### Determination of the thickness of a film with (001) faces at which Pt (fcc) reaches a target mean nearest-neighbour distance

This search determines the thickness of a film with (001) faces that brings the mean nearest-neighbour distance of Pt (fcc) to 2.7278 Å, within 0.0010 Å. Calculations use PET-OMAD-S and are performed in UPET. Runs are available only at the following settings: 6, 7.9, 9.9 and 11.9 Å.

The first run is made at 7.9 Å and gives 2.7181 Å. The value is too low, and the direction of change is not yet known. A second run at 11.9 Å gives 2.7328 Å.

The target is bracketed by 7.9 Å and 11.9 Å. Run at 9.9 Å, in between: 2.7275 Å. The search is terminated: the tolerance is satisfied after three runs.

The following table lists the runs above in the order in which they were made.

```json
[
  {"thickness (Å)": 7.9, "mean nearest-neighbour distance (Å)": 2.7181},
  {"thickness (Å)": 11.9, "mean nearest-neighbour distance (Å)": 2.7328},
  {"thickness (Å)": 9.9, "mean nearest-neighbour distance (Å)": 2.7275}
]
```